Among 15 crystals that contain aluminium, one with a volume per atom of 13.6 Å³ within 0.7 Å³ is sought. Each candidate is calculated separately using PBE in VASP. The table lists the mean atomic mass of the candidates, which is already available.

```
candidate     structure  mean atomic mass (u)
AlGa3Sb3As         P3m1                  84.5
Al3Sb2As          P-4m2                  66.6
Mg17Al11Co           Cm                  26.5
Y2AlBN4              Cm                  34.0
NbAlC2             R-3m                  36.0
LuCr5Al7           Imm2                  48.0
Al2InP3            Pmm2                  43.6
BaAlGeH            P3m1                  59.5
AlIn2Sb2As           Cm                  95.8
TiAl2Co             R3m                  40.2
LaAl2Pb2          P-3m1                 121.5
Al4Ga4As5PN2         Cm                  51.3
Al3RuW             I4mm                  73.2
ScAl2Ga3N6           Cm                  32.7
Al6GaBAs8          P3m1                  52.6
```

For crystals that contain aluminium, earlier results indicate that the volume per atom is mostly larger when the mean atomic mass is higher. This rule guided the next choice.

The first candidate is Al2InP3, with a volume per atom of 22.5 Å³. Too high a value calls for a lower mean atomic mass. The next candidate, ScAl2Ga3N6 with 32.7 u, gives 11.8 Å³. From the last two results, a linear estimate gives roughly 34.5 u for the mean atomic mass. The candidate left that comes nearest is Y2AlBN4 (34.0 u). It gives 13.4 Å³. This crystal is therefore the one that was looked for.